Tuning the mean nearest-neighbour distance of Ti3NbO8 (Pmm2) by biaxial strain in the (100) plane

The question is which biaxial strain in the (100) plane brings the mean nearest-neighbour distance of Ti3NbO8 (Pmm2) to 1.879 Å, within 0.001 Å. It is answered with r2SCAN in GPAW 26.7.0. Values are available at 0, +1.5, +3 and +4.5 %. Other settings have no entries.

First run: at 0 %, 1.869 Å.

The last value was too low. It is known that stretching a crystal usually moves its atoms apart. The next run therefore uses +1.5 %, and the result is 1.879 Å.

The result is within the tolerance, so no further run is needed.